For a set of 11 point defects in crystals that contain bismuth, the task is to find one with a substitution energy of 2.642 eV, within 0.300 eV. Candidates are calculated one by one with PBEsol in the unnamed code.

Earlier calculations give the following values of change in volume per atom for the candidates.

```
candidate,crystal structure,defect,change in volume (%)
Ti4Bi2O11,C2/m,"P-doped, cell of 34 atoms",4.6
Y2BiO2,I4/mmm,"F-doped, −0.75% biaxial strain in the (001) plane, cell of 25 atoms",-1.6
Zn2BiSbO6,R-3,"N-doped, cell of 30 atoms",-1.4
Bi,R-3m,"Sb-doped, cell of 32 atoms",-0.4
FeBi2,I4/mcm,"Cd-doped, cell of 24 atoms",-1.5
LiRuBi2O6,P2_1/c,"Sn-doped, cell of 40 atoms",-0.4
Cu3BiSe4,I-42m,"Zr-doped, cell of 32 atoms",-1.1
BiVO4,I4_1/amd,"W-doped, cell of 36 atoms",2.0
BaAgBi,P6_3/mmc,"K-doped, cell of 24 atoms",0.5
BiFeO3,R3c,"Pt-doped, cell of 40 atoms",1.0
Al4Bi2O9,Pbam,"Zn-doped, cell of 30 atoms",1.9
```

Earlier results for point defects in crystals that contain bismuth show that those with a larger change in volume per atom mostly have a higher substitution energy. This was used to guide the choice of the next candidate. The first candidate is Sb-doped Bi, and its substitution energy comes out as 0.025 eV. Since the value is too low, the next candidate is Pt-doped BiFeO3, with a larger change in volume per atom of 1.0 %. Its result is 2.845 eV. This crystal is therefore the one the search was looking for.